### Picking a crystal by effective electron mass among crystals that contain nitrogen

Among 8 crystals that contain nitrogen, I looked for one with an effective electron mass of 0.22 mₑ, give or take 0.01 mₑ. Each candidate was calculated separately with PBEsol+D3(BJ) in GPAW. Structural relaxation was done separately, with PBE+D3(BJ), before any of these values were calculated. For each candidate, the band gap is already available from earlier calculations:

```
candidate         band gap (eV)
AlGa2B3N6 (Amm2)          2.183
B4PN3 (Imm2)              0.362
Al2GaBN4 (P-6m2)          1.994
ZnSiN2 (R3m)              0.704
AlBAsN (P-6m2)            0.629
InB7N8 (Cmm2)             2.599
InBAsN (P-6m2)            0.640
AlGa5N6 (P-6m2)           1.354
```

Earlier results for crystals that contain nitrogen show that a larger band gap mostly goes with a larger effective electron mass, so that's a useful guide for picking the next candidate.

First up: AlBAsN, with an effective electron mass of 0.16 mₑ. The value falls short, so the search moves to a larger band gap. ZnSiN2, with 0.704 eV, comes out at 0.22 mₑ. This crystal fits 0.22 mₑ, which means the search is over after two runs.